To find the thickness of a film with (100) faces that gives HfSi (Pnma) a work function of 2.86 eV (within 0.02 eV), I ran VASP 6.6.1 with PBEsol at several settings. We can only run it at 3.4, 6.8, 10.2 and 13.7 Å.

The starting point was 13.7 Å, which gave 2.80 eV. The value from the first run was too low, and that run already used an extreme setting. So the search can only go one way. 6.8 Å comes next and gives 2.94 eV. The runs at 6.8 Å and 13.7 Å bracket the target. Next was 10.2 Å, in between. That gave 2.87 eV. This lies within the tolerance of the target. The search took three runs.

This table sums up the runs above, in order.

```
thickness (Å)  work function (eV)
13.7                         2.80
6.8                          2.94
10.2                         2.87
```